Matching a wanted band gap within a set of crystals that contain potassium

Here we have 16 crystals that contain potassium. We want one whose band gap is 3.2 eV, give or take 0.1 eV. The runs use LDA in SIESTA, one candidate at a time. The mean atomic mass is already known for every candidate. The table lists it.

```
candidate	mean atomic mass (u)
K2PtC2 (P-3m1)	59.46
KNaNb2O6 (R3)	34.39
KC (I4_1/acd)	25.55
K2BaS2 (P-3m1)	55.93
K4Mg4Sb3As (I4mm)	57.82
KBaInP2 (P-4m2)	70.64
KAg2Cl3 (Immm)	60.20
KMgSb (P4/nmm)	61.72
K2TaNbO6 (Fm-3m)	44.80
K2TaNbO6 (R3m)	44.80
K2PdC2 (P-3m1)	41.73
KNbCdWO6 (F-43m)	52.42
K4Mg4SbAs3 (I4mm)	50.01
KAlO2 (Fd-3m)	24.52
KNbS3 (Amm2)	45.64
KMgAs (P4/nmm)	46.11
```

Among crystals that contain potassium, a higher mean atomic mass mostly goes with a smaller band gap. Earlier results show this. It guides our choice. First we calculate K4Mg4Sb3As. Its band gap is 1.2 eV. The value is below the target. Next comes KC, whose mean atomic mass is lower at 25.55 u. The result is 3.2 eV. This crystal meets the target of 3.2 eV. The search ends after two runs.